**Finding the biaxial strain in the (0001) plane that gives Si6GeSn2C7 (P3m1) a chosen mean nearest-neighbour distance**

The task here is to find the biaxial strain in the (0001) plane that brings the mean nearest-neighbour distance of Si6GeSn2C7 (P3m1) to 1.9771 Å, with a tolerance of 0.0006 Å. The answer comes from calculations with PBE using GPAW. Calculations are available only at the following settings: 0, +0.8, +1.6 and +2.4 %.

We start at 0 % and obtain 1.9722 Å. The value so far is too low. Since stretching a crystal usually moves its atoms apart, the next setting should lie on the side this indicates, so we try +0.8 %. It gives 1.9755 Å. The direction was right, but the step was too small. A run further on, at +2.4 %, gives 1.9817 Å. One of the runs at +0.8 % and +2.4 % is above the target and the other below, so +1.6 %, between them, comes next. It gives 1.9784 Å. The results for +0.8 % and +1.6 % enclose the target of 1.9771 Å. These two settings are neighbours, so there is nothing in between to try, and neither result lies within the tolerance. The closest result is the one for +1.6 %, namely 1.9784 Å. On a straight line between the two, the target corresponds to roughly +1.24 %.